Screening crystals that contain gallium for a target band gap

This search goes through 10 crystals that contain gallium, one at a time, until one shows a band gap of 2.0 eV within 0.1 eV. Method: AM05 in SIESTA.

The table gives the mean atomic mass of each candidate, known in advance.

```
candidate    structure  mean atomic mass (u)
Ga3InP4          P-43m                    56
AlGa2N3          I-4m2                    35
Ga3As2N           P3m1                    62
Al2Ga3As2N3        R3m                    45
YGaIn4N6            P3                    58
AlGa3In2N6          Cm                    46
VGaGe             Fdd2                    64
GaBO3             R-3c                    26
Ga3InSb2As2       P3m1                    90
Ga2O3             C2/m                    37
```

For crystals that contain gallium, earlier calculations found a smaller band gap mostly where the mean atomic mass is higher. The next candidate is picked on that basis.

A first calculation for GaBO3 gives 3.9 eV. That is too high, so the next candidate should have a higher mean atomic mass: Ga3InP4, with 56 u, which gives 1.3 eV. A straight line through the last two results puts the target at a mean atomic mass of about 48 u. Of those left, AlGa3In2N6 comes nearest (46 u) and gives 0.7 eV. The result for AlGa3In2N6 moved away from the target, against the rule of thumb, so the mean atomic mass is not all that counts. The search goes on. Since the value is too low, AlGa2N3 is tried next for its lower mean atomic mass of 35 u. It gives 2.5 eV. Following a straight line through the last two results, a mean atomic mass of about 38 u should fit. Ga2O3, with 37 u, is the nearest remaining and gives 2.0 eV. The search ends here, with this crystal as the answer.